# Tuning the Poisson's ratio of PbSe (rock salt) by share of Pb replaced by Ge

Question: at which share of Pb replaced by Ge does the Poisson's ratio of PbSe (rock salt) reach 0.259, within 0.003? Calculations with PBE in VASP answer it. Only the following settings are available: 0, 25, 50, 75 and 100 %.

At 75 %, the first run gives 0.226. A second run is needed to find the direction, since the value is too low. At 25 % it gives 0.253. Not far enough yet. Continuing in the same direction, the run at 0 % gives 0.260. The target was 0.259. This result is within the tolerance, so the search ends.